# Finding a crystal of a chosen ionisation energy among sheets that contain calcium

Which of 8 sheets that contain calcium has an ionisation energy of 4.502 eV, within 0.100 eV? Candidates are calculated one after another with HSE06@PBE, run in GPAW. Structures were relaxed beforehand with PBE, not with the method used here.

Values of band gap from earlier calculations are given for each candidate in the table below.

| candidate | band gap (eV) |
|---|---|
| BaCaBi2S4F2 | 1.39 |
| CaBiS2F | 1.39 |
| CaZnH4O4 | 4.68 |
| CaSnO2 | 2.65 |
| CaH2O2 | 5.37 |
| Ca2ZnCl6 | 5.71 |
| CaCdCl4 | 5.38 |
| CaHgCl4 | 3.88 |

The choice was guided by earlier results for sheets that contain calcium: where the band gap is larger, the ionisation energy is mostly higher as well. The first candidate is CaZnH4O4, with an ionisation energy of 5.950 eV. Since the last value exceeds the target, a candidate with a smaller band gap is chosen. CaSnO2 (2.65 eV) gives 4.474 eV. The crystal sought has been found.